**A scan over the uniaxial strain along z to reach a wanted energy above the undeformed crystal for InAs (zinc blende)**

The question here is at which uniaxial strain along z the energy above the undeformed crystal of InAs (zinc blende) reaches 0.6 meV/atom, within 0.2 meV/atom. We answer it with r2SCAN calculations in the unnamed code. Runs can be done at +0.5, +1, +1.5, +2, +2.5 and +3 %, but not at any setting in between or beyond.

A first calculation at +3 % yields 6.4 meV/atom. Physics helps here: the energy rises as the crystal is deformed further. As the current value is too high, we move to +1.5 %. The result is 1.6 meV/atom. The last step went the right way but not far enough, so the next run is at +0.5 %, further on. It gives 0.2 meV/atom. The runs at +0.5 % and +1.5 % fall on either side of the target. A run at +1 %, in between, gives 0.7 meV/atom. This result is close enough, so no further runs are needed.